At which pressure does the band gap of WSe2 (P6_3/mmc) reach 0.56 eV, within 0.01 eV? We answer this with LDA (VWN) calculations in FLEUR MaX-R8.1. The geometries used here come from earlier relaxations with PBE+D3(BJ). The calculations can be set up for the following settings and no others: 0, 1.5, 3 and 6 GPa.

At 3 GPa, the first calculation yields 0.67 eV. This is too high, and one run does not show which way to go. A second run at 0 GPa gives 0.82 eV. A straight line through the last two points hits the target at about 5.2 GPa. At 6 GPa, the closest available, we obtain 0.56 eV. This meets the target of 0.56 eV within the tolerance, and the search stops.